I look for a band gap of 1.0 eV, within 0.1 eV, among 13 crystals of space group P1. Each candidate is calculated separately with PBEsol in VASP 6.6.1. Earlier calculations give the volume per atom of each candidate:

| candidate | volume per atom (Å³) |
|---|---|
| AlGa5As4P2 | 21.82 |
| Al3InP2O10 | 10.31 |
| Si3GeAs4O2 | 20.05 |
| TiO2 | 24.74 |
| Pd4TeSe4S3 | 20.88 |
| MgZn3Si2Ge2N8 | 10.89 |
| HfSi2GeO8 | 9.98 |
| WMoS3O | 15.44 |
| Al2Ga3InAs2N4 | 14.73 |
| AlGa2InSb3P | 27.88 |
| Rb2Au2ICl5 | 30.30 |
| Li4SiGeS6 | 19.53 |
| CdSiGeSnO7 | 12.52 |

For crystals of space group P1, I know from earlier results that the band gap is mostly smaller when the volume per atom is larger. I pick candidates accordingly.

I start with Al3InP2O10. Its band gap comes out at 3.6 eV.

The result is above the target, so the next pick has a larger volume per atom. That is AlGa5As4P2, with 21.82 Å³, and it gives 1.0 eV.

So this is the one, and I stop here.